I wanted to find out which of 11 crystals that contain indium had a band gap of 2.056 eV, within 0.100 eV. The candidates were calculated one at a time with PBEsol in Quantum ESPRESSO. For each candidate, the volume per atom was known from earlier calculations. The values were as follows.

```
candidate          volume per atom (Å³)
InBiO3 (Cm)                        15.9
GaIn2SbAs2 (P3m1)                  28.5
LiIn (Fd-3m)                       19.4
AlInB4N6 (Cm)                       7.9
ScIn2N3 (P-3m1)                    12.0
InPN2O (Cm)                        13.2
Sc3AlInN5 (I4mm)                   11.0
ScInO3 (R3c)                       12.1
In3Sb2N (P3m1)                     27.4
GaIn3SbAs3 (Pmm2)                  28.2
GaInAgPt (F-43m)                   17.2
```

Among crystals that contain indium, a larger volume per atom had mostly come with a smaller band gap in earlier results, so this trend was followed when picking candidates.

First, InPN2O was calculated, giving a band gap of 2.295 eV. To bring the value down, a candidate with a larger volume per atom was needed. The choice was GaInAgPt, at 17.2 Å³, and its result was 0.000 eV. To bring the value up, a candidate with a smaller volume per atom was needed. The choice was InBiO3, at 15.9 Å³, and its result was 2.091 eV. The result was within the tolerance, so this crystal was the one looked for.